Candidates: 11 crystals of space group Cmmm. The quasiparticle mass enhancement of each is calculated in turn with PBEsol+DMFT in w2dynamics until one reaches 1.74 within 0.03. The geometries used here come from an earlier relaxation with r2SCAN. The DMFT results are for the paramagnetic state at 600 K. Candidate maximum lasting d-shell moments from earlier calculations are tabulated below.

```
candidate   max. lasting moment of a d shell (μB)
Hf2NbN                                       0.12
ZrTaCo4Si4                                   0.12
NbAl                                         0.06
ZrTi2C                                       0.15
Ti4C3O                                       0.07
Sr4WMoO8                                     1.75
Mo2SiGe                                      0.18
Ba3Co                                        0.58
TaWMo4                                       0.05
Al4Ni3Ag                                     0.04
GaMoO4                                       0.22
```

Guide for crystals of space group Cmmm: a larger maximum lasting d-shell moment mostly means a larger quasiparticle mass enhancement, according to earlier results.

Ti4C3O is calculated first. Its quasiparticle mass enhancement is 1.12. The result is below the target, so the next candidate has a larger maximum lasting d-shell moment: Ba3Co, at 0.58 μB. It gives 1.72. This crystal satisfies the requirement, so no further candidates are checked. Total: two runs.